Which of the 13 crystals of space group I4/mmm reaches an effective electron mass of 0.59 mₑ, within 0.03 mₑ? We answer this by calculating candidates one at a time with r2SCAN in the unnamed code. For each candidate, the minimum direct gap is known from previous calculations, as listed below.

| candidate | minimum direct gap (eV) |
|---|---|
| Na2La2Sn3O10 | 2.6 |
| Th2SN2 | 2.4 |
| Sr4Hf3O10 | 4.5 |
| CaSe2 | 0.9 |
| YSc2GaN4 | 0.9 |
| MgPb2Te2Se | 1.4 |
| Ba3Ga2O6 | 2.0 |
| SiO2 | 6.1 |
| Na4MgTe2Cl2 | 2.0 |
| YAl2GaN4 | 2.3 |
| SrO2 | 3.5 |
| SiPb2O4 | 2.5 |
| Na2La2Zr3O10 | 3.9 |

Among crystals of space group I4/mmm, a larger minimum direct gap has mostly gone together with a larger effective electron mass in earlier results. That trend helps decide which candidate to try next.

A first run for Na4MgTe2Cl2 yields 0.37 mₑ. That is too low, so the next candidate should have a larger minimum direct gap. We chose SrO2, whose minimum direct gap is 3.5 eV, and it gives 0.60 mₑ. The target is reached by SrO2, at 0.60 mₑ. In total the search took two runs.